Among 11 thallium-doped crystals, a crystal with a substitution energy of 0.958 eV, within 0.100 eV, was sought by calculating the substitution energy of one candidate after another with r2SCAN in the unnamed plane-wave code. The table below lists the candidates together with their distance to the site's neighbours, taken from earlier calculations.

| candidate | crystal structure | defect | mean distance to neighbours (Å) |
|---|---|---|---|
| Mg2Pt | I4/mcm | Tl-doped, cell of 24 atoms | 2.862 |
| In4CuAg3Te8 | P-4 | Tl-doped, cell of 32 atoms | 2.895 |
| Ge7Sn | Amm2 | Tl-doped, cell of 32 atoms | 2.602 |
| MgZnCd2TeS3 | Pm | Tl-doped, cell of 32 atoms | 2.817 |
| BaIn2O4 | P2_1/m | Tl-doped, cell of 28 atoms | 2.298 |
| Y2CdS4 | spinel | Tl-doped, cell of 28 atoms | 2.701 |
| WSi2 | P6_222 | Tl-doped, cell of 27 atoms | 2.731 |
| ZnCdSi2As4 | I-4 | Tl-doped, cell of 40 atoms | 2.716 |
| AlAgO2 | P6_3/mmc | Tl-doped, cell of 32 atoms | 2.162 |
| Cs2LiYCl6 | Fm-3m | Tl-doped, cell of 40 atoms | 3.660 |
| InBiO3 | R3c | Tl-doped, cell of 40 atoms | 2.274 |

Among thallium-doped crystals, a larger distance to the site's neighbours has in earlier results mostly gone with a lower substitution energy, which served as a guide in choosing the next candidate. The first candidate is Tl-doped BaIn2O4, whose substitution energy comes out as 2.628 eV. This is too high, so a crystal with a larger distance to the site's neighbours is taken next: Tl-doped Y2CdS4, with a distance to the site's neighbours of 2.701 Å. It gives 1.361 eV. A linear estimate from the two latest results places the target near a distance to the site's neighbours of 2.829 Å. The nearest remaining crystal is Tl-doped MgZnCd2TeS3 (2.817 Å), which yields 1.628 eV. The outcome for Tl-doped MgZnCd2TeS3 runs counter to the expected trend, so the distance to the site's neighbours cannot be the sole guide. Since the value exceeds the target, the next candidate is Tl-doped In4CuAg3Te8, whose distance to the site's neighbours is larger at 2.895 Å. Its result is 0.835 eV. The value being too low, the search turns to Tl-doped Mg2Pt, which has a smaller distance to the site's neighbours (2.862 Å). Its calculated value is 0.949 eV. Its result meets the target of 0.958 eV within the tolerance, which identifies it as the crystal sought.